Tuning the density of GaCuSe2 (I-42d) through the biaxial strain in the (001) plane

To find the biaxial strain in the (001) plane at which GaCuSe2 (I-42d) attains a density of 5.21 g/cm³, within 0.01 g/cm³, we performed a series of MACE-MPA-0 calculations with MACE. Since runs are possible only at 0, +1, +2 and +3 %, the answer is restricted to these values.

The search started from 0 %, which gives a value of 5.33 g/cm³.

It is known that stretching a crystal usually lowers its density. As the current result was too high, this pointed to +1 % as the next setting, and the run there gave 5.29 g/cm³.

Drawing a straight line through the last two points suggests that the target is reached at roughly +3.0 %. At the nearest available setting, +3 %, the calculation yields 5.22 g/cm³.

The result is thus within the tolerance, and the search concluded after three runs in total.